The aim here is to find the biaxial strain in the (001) plane for which AlGa3O6 (Cm) has a minimum direct gap of 2.848 eV, within 0.030 eV, using PBEsol calculations in Quantum ESPRESSO. Runs are limited to -3, -1.5, 0, +1.5 and +3 %, and no intermediate settings are available.

The first run, at 0 %, gives 2.690 eV. Because this is below the target and one run cannot show the trend, a second run at +3 % is needed. It yields 2.251 eV. A straight line through the last two runs reaches the target at about -1.1 %. The nearest available setting is -1.5 %, which gives 2.843 eV. The result is within the tolerance of the target value, so no further runs are needed.

For reference, every run discussed so far is summarised below, in the order in which it was made.

| strain (%) | minimum direct gap (eV) |
|---|---|
| 0 | 2.690 |
| 3 | 2.251 |
| -1.5 | 2.843 |